### Strain along [0001] under uniaxial stress and the maximum zone-centre phonon frequency without LO shift of Al3SbAs2 (P3m1): locating a target value

Exercise: at which strain along [0001] under uniaxial stress does the maximum zone-centre phonon frequency without LO shift of Al3SbAs2 (P3m1) reach 361 cm⁻¹, within 1 cm⁻¹? We answer this with calculations using PET-MAD-S 1.6 in UPET. A calculation is possible at -1.5, -0.75, 0, +0.75 and +1.5 %, but at no other setting.

At 0 %, the first calculation gives 368 cm⁻¹.

This is too high. One run does not show which way to go. So a second run is made at -0.75 %. It gives 372 cm⁻¹.

Draw a straight line through the last two results. It meets the target near +1.31 %. We run at +1.5 %, the closest setting. The result is 361 cm⁻¹.

This value is close enough to the target of 361 cm⁻¹. The search stops here.

Here are the runs from this exercise, listed in the order they were made.

| strain (%) | max. phonon at Γ, no LO shift (cm⁻¹) |
|---|---|
| 0 | 368 |
| -0.75 | 372 |
| 1.5 | 361 |